### The energy above the bulk across sheets that contain bismuth and the search for a target value

Among 9 sheets that contain bismuth, we look for an energy above the bulk of 0.441 J/m², within 0.006 J/m², and run MACE-MPA-0+D3(BJ) in MACE on one candidate at a time.

Previous calculations supply the layer spacing for each candidate, listed here.

| candidate | layer spacing (Å) |
|---|---|
| BiSb3Te6 | 10.04 |
| Bi2Se3 | 9.52 |
| Bi2I3Br3 | 6.83 |
| BiClO | 7.26 |
| SrBiS2F | 13.90 |
| ScBiTeSe2 | 9.63 |
| Bi3Sb3Te5Se4 | 9.95 |
| BiSbTeSe2 | 9.64 |
| Bi3AsSe6 | 9.43 |

Earlier results for sheets that contain bismuth show that those with a larger layer spacing mostly have a higher energy above the bulk. This guides the choice of candidates.

BiSb3Te6 comes first and gives 0.496 J/m².

Since the value lies above the target, we choose a smaller layer spacing and calculate Bi3AsSe6 (9.43 Å), which gives 0.346 J/m².

A linear estimate from the last two results suggests a layer spacing of about 9.82 Å. Among those left, Bi3Sb3Te5Se4 is closest with 9.95 Å. Its result is 0.420 J/m².

After three runs, the search ends without a match. The results so far and the search rule place the layer spacing of the wanted crystal between 9.95 Å and 10.04 Å, yet none of the untried candidates falls in that range. The closest result belongs to Bi3Sb3Te5Se4, at 0.420 J/m².